## Share of Ge replaced by Si needed to reach a target density for ZrFe6Ge6 (P6/mmm)

Goal: find the share of Ge replaced by Si at which ZrFe6Ge6 (P6/mmm) has a density of 6.26 g/cm³ within 0.09 g/cm³, using MACE-MPA-0 calculations in MACE 0.3.16. Sampling is restricted to 0, 16.7, 50, 83.3 and 100 %, with nothing in between.

A first calculation at 16.7 % returns 7.69 g/cm³.

That is too high, and one run does not show which way to go, so a second run follows at 83.3 %. It gives 6.51 g/cm³.

A straight line through the last two runs reaches the target at about 97 %. The nearest available setting, 100 %, gives 6.21 g/cm³.

This falls within the tolerance, so the search for 6.26 g/cm³ ends with three runs.